Calculations with r2SCAN in VASP are used to find at which share of Al replaced by Ga the lattice parameter a of Al4SbAs3 (P-43m) equals 5.801 Å, within 0.001 Å. Calculations are available only at 0, 25, 50, 75 and 100 %.

At 100 %, the first calculation gives 5.787 Å.

At the first setting, which lies at the edge of the range, the value was too low. The search continues on the only side left, with 50 %, and the result is 5.797 Å.

A linear estimate from the two latest runs gives about 30 %. Running at 25 %, the closest available setting, yields 5.801 Å.

That is close enough to the target of 5.801 Å, and the search stops here.